# Dependence of the volume per atom of WMoN2 (P3m1) on biaxial strain in the (11-20) plane

Target: a volume per atom of 12.132 Å³ ± 0.010 Å³ for WMoN2 (P3m1). Setting varied: biaxial strain in the (11-20) plane. Method: SevenNet-0 in SevenNet 0.13.0. Runs are available only at -0.75, 0, +0.75 and +1.5 %.

Run 1 at 0 %: 11.994 Å³. Because stretching a crystal usually gives it more volume, a value that is too low calls for a move toward +1.5 %. That run gives 12.134 Å³.

This meets the target of 12.132 Å³ within the allowed deviation. No further runs are needed. By interpolation between runs, a value of exactly 12.132 Å³ corresponds to about +1.479 %.